The longitudinal speed of sound of crystals of four elements: looking for a match

Calculations with PET-OMat-S in UPET are used to identify which of 11 crystals of four elements reaches a longitudinal speed of sound of 1.90 km/s, within 0.20 km/s. The candidates are treated one at a time.

As a guide, the following table gives the mean atomic mass of each crystal, already known.

| candidate | structure | mean atomic mass (u) |
|---|---|---|
| CdNiSi2O6 | C2/c | 32.3 |
| Rb2Pt3Se2S2 | Fmm2 | 108.7 |
| YFe2ReSi2 | Cmmm | 73.8 |
| Al2Ga2AsP3 | Amm2 | 45.2 |
| CoNiCuMo | I-4m2 | 69.3 |
| TaWMo2N2 | P4mm | 97.5 |
| CaMnSeS | R3m | 51.5 |
| ScAl2In2N5 | C2/m | 39.9 |
| Al5Ni2CuRu2 | P2/m | 51.8 |
| In4SbPN2 | Cm | 80.0 |
| SrMnBiAs | I4/mmm | 106.6 |

Earlier results for crystals of four elements show that those with a higher mean atomic mass mostly have a lower longitudinal speed of sound, and this guides the choice among the candidates. The first calculation, for CdNiSi2O6, yields 5.98 km/s. With the value above the target, TaWMo2N2 is chosen for its higher mean atomic mass of 97.5 u. Its result is 6.18 km/s. Here the rule of thumb fails: TaWMo2N2 moves the result away from the target, showing that the mean atomic mass does not tell the whole story. The search carries on. With the value above the target, Rb2Pt3Se2S2 is chosen for its higher mean atomic mass of 108.7 u. Its result is 1.96 km/s. That matches the target of 1.90 km/s, so this crystal is the one being looked for.